### Biaxial strain in the (0001) plane as a handle on the volume per atom of AlGaSbAs (R3m)

We look for the biaxial strain in the (0001) plane at which AlGaSbAs (R3m) has a volume per atom of 26.296 Å³, within 0.050 Å³, using PBEsol in GPAW. The set of possible settings is limited to 0, +0.8, +1.6 and +2.4 %.

We start at 0 % and obtain 25.997 Å³.

Our value is too low. It is known that stretching a crystal usually gives it more volume. Following that, we try +1.6 % and obtain 26.605 Å³.

A straight line through the last two runs reaches the target at about +0.79 %. The nearest available setting is +0.8 %, which gives 26.299 Å³.

That is close enough to the target of 26.296 Å³, and the search stops.